**Adjusting biaxial strain in the (001) plane to reach a chosen minimum direct gap in PbTiO3 (P4mm)**

The task was to determine at which biaxial strain in the (001) plane PbTiO3 (P4mm) has a minimum direct gap of 4.626 eV to within 0.030 eV. I answered it with G0W0@PBE runs in VASP 6.6.1. The crystal structures were relaxed beforehand with PBEsol. My runs are restricted to a fixed set of settings, namely -2.4, -1.6, -0.8 and 0 %.

I started at 0 % and obtained 4.011 eV.

Because the first result was too low at the extreme setting, only one side of the range is left to search. I took −1.6 % next and obtained 4.529 eV.

That moved toward the target but fell short. Going further, to −2.4 %, gave 4.610 eV.

The result lies within the tolerance of the target, so no further runs are needed.